**Adjusting biaxial strain in the (111) plane to reach a given mean nearest-neighbour distance in AlAs (zinc blende)**

Task: find the biaxial strain in the (111) plane at which the mean nearest-neighbour distance of AlAs (zinc blende) reaches 2.4174 Å, within 0.0003 Å. Calculations with GFN1-xTB in tblite answer this. The answer must come from runs at -1, -0.5, 0, +0.5 and +1 %, since these are the only settings that can be computed.

Starting at 0 % gives 2.4159 Å. The value is too low. Since stretching a crystal usually moves its atoms apart, the next run uses +0.5 %, which gives 2.4165 Å. A straight line through the last two runs reaches the target near +1.25 %. The nearest available setting, +1 %, gives 2.4173 Å. That meets the target within the tolerance. The search stops here after three runs.